**A survey of crystals that contain gallium for a chosen band gap**

Out of 11 crystals that contain gallium, we look for a crystal whose band gap comes to 2.0 eV, allowing 0.1 eV. Its band gap is computed candidate by candidate with r2SCAN+D3(BJ)-ATM in the unnamed code. Before these calculations, the crystal structures had been relaxed with a different method, namely PBE+D3(BJ). Each candidate's mean atomic mass, known beforehand, appears in the table that follows.

| candidate | mean atomic mass (u) |
|---|---|
| Li3Al2GaS6 (C2) | 28 |
| Li3AlGa2S6 (C2) | 32 |
| Al2GaIn9Te3Se9 (P31m) | 94 |
| GaInSe2 (Pm) | 86 |
| GaCuSeS (P3m1) | 61 |
| Ga8Se5S3 (P3m1) | 66 |
| GaInSeS (P3m1) | 74 |
| GaSbTe3 (C2/m) | 115 |
| GaTlSeS (P3m1) | 96 |
| GaAgSeS (P3m1) | 72 |
| LiGaS2 (P-4m2) | 35 |

Earlier results for crystals that contain gallium show that those with a higher mean atomic mass mostly have a smaller band gap. This trend guides the choice of which candidate to try next.

1. We start with GaSbTe3, for which the calculation gives 0.0 eV.
2. Because the last value is too low, the next candidate should have a lower mean atomic mass. GaCuSeS, at 61 u, is chosen and yields 0.0 eV.
3. Since the value lies below the target, we turn to a crystal with a lower mean atomic mass, namely Li3Al2GaS6 with 28 u, and obtain 2.5 eV.
4. From the last two points, a straight line reaches the target at a mean atomic mass of about 35 u. We therefore calculate LiGaS2, whose mean atomic mass of 35 u is closest, and obtain 1.8 eV.
5. Drawing a straight line through the two latest results, we expect the target near a mean atomic mass of 33 u. The closest remaining candidate is Li3AlGa2S6 (32 u), which yields 2.1 eV.

Because this result meets the target of 2.0 eV within the tolerance, this crystal is the one the search was after.